## Screening films that contain zinc by their band gap

The task is to find, among 14 films that contain zinc, a crystal whose band gap is 0.549 eV, allowing a deviation of 0.100 eV. We calculate the candidates one after another with r2SCAN in the unnamed plane-wave code.

The table below lists the mean nearest-neighbour distance of each candidate, as known from earlier calculations.

```
candidate,crystal structure,film,mean nearest-neighbour distance (Å)
MgZn4O5(100),C2/m,4.3 Å,1.8709
Mg3ZnIn2(010),P-62m,14.9 Å,2.9594
InGaZnO4(11-20),R3m,8.2 Å,1.9404
HgZnTe2(110),I-42d,8.9 Å,2.6540
ZnSnSbAs(11-20),R3m,10.6 Å,2.5608
Zr6ZnSb2(10-10),P-62m,6.6 Å,2.8216
Sr3Zn3Ag4Au11(100),–,"11 Å, Ag at the surface",2.7843
Zn2Cd2SeS3(11-20),R3m,8.0 Å,2.3760
ZnGaCuIr(100),I-4m2,7.6 Å,2.5120
ScZnAlO4(11-20),R3m,8.0 Å,1.8882
Zn2SeS(11-20),P3m1,5.8 Å,2.3204
MgZnSe2(11-20),R3m,12.4 Å,2.4525
ZrZnN2(11-20),P3m1,4.9 Å,1.9347
Mg4ZnO5(010),Immm,6.3 Å,2.0945
```

Within films that contain zinc, earlier results show that the band gap is mostly smaller when the mean nearest-neighbour distance is larger. This observation guides the choice that follows.

For the first run we choose InGaZnO4(11-20), and obtain 1.895 eV. Because this is too high, the next run is for Zn2SeS(11-20), a crystal with a larger mean nearest-neighbour distance (2.3204 Å). It yields 3.012 eV. Contrary to the rule of thumb, Zn2SeS(11-20) moves the result away from the target. We should keep in mind that other factors besides the mean nearest-neighbour distance play a part. Since the value is too high, the next candidate should have a larger mean nearest-neighbour distance. We take Zr6ZnSb2(10-10) (2.8216 Å) and find 0.000 eV. A linear estimate from the last two results suggests a mean nearest-neighbour distance of roughly 2.7302 Å. Among those left, Sr3Zn3Ag4Au11(100) is the nearest, at 2.7843 Å. Its result is 0.000 eV. The result falls short of the target. Following the rule of thumb, we move to a smaller mean nearest-neighbour distance and calculate ZnSnSbAs(11-20), whose mean nearest-neighbour distance is 2.5608 Å. The result is 0.484 eV. This completes the search: ZnSnSbAs(11-20) reaches 0.484 eV, which meets the target. It took five runs in all.